Reaching a set shortest interatomic distance in Ge (diamond) by adjusting the isotropic strain

At which isotropic strain does the shortest interatomic distance of Ge (diamond) come to 2.419 Å, within 0.004 Å? Calculations with PBE+D3(BJ) in the unnamed code answer this. Results are available for -2.94, -1.91, -0.89, 0 and +0.52 %, and nowhere in between.

At 0 %, the starting run gives 2.468 Å.
It is known that stretching the lattice lengthens the bonds. With the current value too high, the next setting is -0.89 %, and it gives 2.446 Å.
A linear estimate from the previous two runs gives about -1.98 %. Next comes -1.91 %, the nearest available setting, with 2.421 Å.
With the target of 2.419 Å met within the tolerance, the search ends.

Below is a record of each run described so far, listed in the order in which it was carried out.

```
strain (%)  shortest distance (Å)
0                           2.468
-0.89                       2.446
-1.91                       2.421
```